The maximum zone-centre phonon frequency without LO shift of Mg2ZnC3N6 (C2/m) is to be brought to 2168.17 cm⁻¹ (tolerance 5.00 cm⁻¹) by varying the pressure. Each run uses r2SCAN in the unnamed plane-wave code. The calculations can be done at 0, 4, 8 and 16 GPa and at no other settings.

Starting at 0 GPa, the result is 2119.97 cm⁻¹.
The starting setting was the end of the available range, and its value was too low. The search can move in one direction only. Next: 8 GPa, giving 2171.62 cm⁻¹.
That meets the target 2168.17 cm⁻¹ within tolerance. Search stopped after two runs.